The question is at which share of In replaced by B the volume per atom of InN (wurtzite) reaches 8.25 Å³, within 0.40 Å³. This can be answered with calculations using PBEsol in VASP. Of all the settings one might want, only 0, 33.3, 66.7, 83.3 and 100 % can actually be computed.

I started at 0 %, which gives 15.50 Å³.

At an end of the range, the first value was too high. There is nothing further out to try, so the search steps inward to 66.7 %, where the value is 8.16 Å³. That counts as a match for the target, and the search is finished after two runs.